### Identification of a crystal with a target lattice parameter c among crystals of the WC type

The question to be answered is which of 11 crystals of the WC type has a lattice parameter c of 3.2076 Å, within 0.0700 Å. The lattice parameter c is calculated for one candidate at a time with vdW-DF-C09 in SIESTA 5.4.2.

Values of mean atomic mass, already available for all candidates, are listed here.

```
candidate	mean atomic mass (u)
NbC	52
NiPt	127
WC	98
TaP	106
WP	107
MoC	54
MoP	63
TaC	96
MnRu	78
TiTa	114
RuW	142
```

For crystals of the WC type, earlier results indicate that the lattice parameter c is mostly larger where the mean atomic mass is higher. This trend is used in choosing the next candidate.

A first calculation is made for MoC, giving 2.8184 Å.

A value below the target calls for a crystal with a higher mean atomic mass. The choice falls on MoP (63 u), which yields 3.1950 Å.

This crystal is therefore the one sought, and the search is ended.